# Search over pressure for a chosen volume per atom of YGa2 (P6/mmm)

Using PBEsol in the unnamed code, I search for the pressure that gives YGa2 (P6/mmm) a volume per atom of 19.8 Å³, with a tolerance of 0.1 Å³. The available settings are 0, 1, 2 and 4 GPa. I cannot run the calculation at any other value.

I start at 0 GPa, which gives 20.2 Å³.
So far the result has been too high. Pressure lowers the volume per atom, which is why I chose 2 GPa for the next run. The result was 19.7 Å³.
With that, the target is met and no further runs are needed.
Exactly 19.8 Å³ would lie at about 1.60 GPa, interpolated between the runs.